### Setting the ionisation energy of As2Se3 (single layer) with the biaxial strain in its plane: a worked example

In this example we search for a value of the biaxial strain in its plane. At that value, the ionisation energy of As2Se3 (single layer) should be 5.361 eV, give or take 0.008 eV. We use PBEsol in VASP for every run. Keep in mind that only a few settings are available. They are 0, +0.8, +1.6 and +2.4 %.

We begin at 0 %. The first run gives 5.196 eV. A result that is too low at the outermost setting leaves only one direction open. The subsequent run therefore used +1.6 %, for which the value was 5.313 eV.

Let us use a straight line through the last two results. It suggests about +2.26 %. The closest setting we can run is +2.4 %. The result there is 5.365 eV. We are done. The run at +2.4 % gives 5.365 eV, close enough to 5.361 eV. In total we needed three runs.